# Locating a prescribed shear modulus within crystals that contain niobium

This search runs through 12 crystals that contain niobium one at a time, calculating the shear modulus with PET-OMat-S in UPET, until one gives 78.68 GPa within 5.00 GPa. Known values of the formation energy, from previous calculations, for all candidates:

```
candidate,structure,formation energy (eV/atom)
TiNb3Co8,P3m1,-0.192
NbPd2MoSi2,Pmn2_1,-0.549
Sc2Nb2AgAu,Cm,-0.121
Ta2NbC3,P-6m2,-0.429
NbRuMo2,Heusler,0.101
TaNbPt6,P4/mmm,-0.559
ZrHfNb4,F-43m,0.046
Ta7NbC8,C2/m,-0.626
Ti3NbMn4,C2/m,-0.263
Ta2Nb2MoC5,Imm2,-0.439
TaNb5C2N4,Cm,-0.809
Ti4Nb4Si5Ge3,Pm,-0.396
```

The choice of the next candidate follows a trend from earlier results for crystals that contain niobium: where the formation energy is higher, the shear modulus is mostly lower. The first candidate is Ta2NbC3. Its shear modulus comes out as 61.49 GPa. The result falls short of the target. Next comes NbPd2MoSi2, whose formation energy is lower at -0.549 eV/atom. Result: 78.21 GPa. The crystal meets the criterion, so no further candidate is needed. Total: two runs.